Which pressure brings ZrHfSi2 (Pmmn) to the wanted density

The question was at which pressure the density of ZrHfSi2 (Pmmn) reaches 7.998 g/cm³, within 0.020 g/cm³. I answered it with PET-OMAD-S calculations in UPET. Only 0, 1.5, 3 and 6 GPa are available as settings for these runs.

The run at 0 GPa came first, with 7.753 g/cm³. With the current value too low, and given that pressure raises the density, the sensible next step was 3 GPa. It produced 8.010 g/cm³. That was close enough, so the search ended after two runs. Exactly 7.998 g/cm³ should lie at about 2.86 GPa, interpolating between the runs.